The task is to pick, from 12 crystals that contain arsenic, a crystal with a longitudinal speed of sound of 5.601 km/s within 0.080 km/s. We calculate the longitudinal speed of sound with PET-OMAD-S in UPET, one candidate at a time. For each candidate, the mean atomic mass is known in advance, as listed here.

| candidate | structure | mean atomic mass (u) |
|---|---|---|
| GaIn3As2P2 | R3m | 78.2 |
| B6Sb5As | Cm | 62.4 |
| In2AgAsSe2 | I-4m2 | 95.1 |
| Al2Ga2SbAs3 | Pmm2 | 67.5 |
| AlGaIn4As5P | Cm | 80.1 |
| LiMgAs | half-Heusler | 35.4 |
| In4BSb4As | R3m | 103.2 |
| Al6Sb3AsP2 | Cm | 55.3 |
| Ga2AsP | I-42d | 61.3 |
| MgSnAs2 | P3m1 | 73.2 |
| In5As3N2 | R3m | 82.7 |
| ZnSnAs2 | Ama2 | 83.5 |

For crystals that contain arsenic, a higher mean atomic mass mostly goes with a lower longitudinal speed of sound, as earlier results show. We use this to choose among the candidates.

The search opens with In4BSb4As, whose longitudinal speed of sound is 3.649 km/s.

Being below the target, this points to a lower mean atomic mass, so we try Al6Sb3AsP2 at 55.3 u. It yields 5.325 km/s.

This is too low, so we turn to a crystal with a lower mean atomic mass: LiMgAs, with 35.4 u. It gives 5.648 km/s.

This is the crystal we wanted, and the search ended after three runs.